The search for a given volume per atom among crystals of space group Immm

Calculations with PBE+U in VASP are used to find, among 11 crystals of space group Immm, a crystal with a volume per atom of 9.79 Å³, within 0.30 Å³. The candidates are treated one at a time. The following table lists the known mean atomic mass of each candidate.

```
candidate     mean atomic mass (u)
MnAgF5                        36.8
EuCoGe2                       89.0
Eu3Co6Sn5                    100.2
Gd3Ga8IrRu2                  101.7
Sr2VCu2O5                     43.3
EuCo6Si6                      51.9
EuDyRh2As4                   102.5
MnNi2O3                       36.7
GdPtGe2                      124.4
Rb2VAuF8                      47.6
Gd3Ga5Ni2Ge4                  87.7
```

Earlier results for crystals of space group Immm show that those with a higher mean atomic mass mostly also have a larger volume per atom. This tendency guides the choice of candidates here. The calculation for Gd3Ga8IrRu2, taken first, gives 18.68 Å³. The result is above the target, which points to a crystal with a lower mean atomic mass. For MnNi2O3, with a mean atomic mass of 36.7 u, the value obtained is 9.97 Å³. The deviation from the target lies within the tolerance. This crystal is accordingly the one sought, found after two runs.